We look for the crystal among 9 crystals that contain europium whose bulk modulus is 40.00 GPa, within 2.00 GPa, and calculate the bulk modulus of one candidate at a time with PBE in the unnamed code. Previous calculations fix the formation energy of every candidate. The table below gathers these results.

| candidate | formation energy (eV/atom) |
|---|---|
| BaEu3O4 (Pm-3m) | -2.65 |
| SrEu3O4 (Pm-3m) | -2.76 |
| Eu3Te2S (P-3m1) | -1.83 |
| CaEu (WC type) | 0.00 |
| Eu2TeS (P4/mmm) | -1.84 |
| Eu3CoO4 (Pm-3m) | -2.21 |
| Eu3CdO4 (Pm-3m) | -2.36 |
| BaEuSi4 (P-3m1) | -0.44 |
| Ba3EuO4 (Pm-3m) | -2.52 |

Earlier results for crystals that contain europium show that those with a higher formation energy mostly have a lower bulk modulus, and this guides the choice of the next candidate.

First in line is BaEu3O4, with a calculated bulk modulus of 86.19 GPa.

Since the value is too high, the search moves to Eu3Te2S, whose formation energy is higher at -1.83 eV/atom. Its result is 38.38 GPa.

With this result, the search has found the crystal it looks for.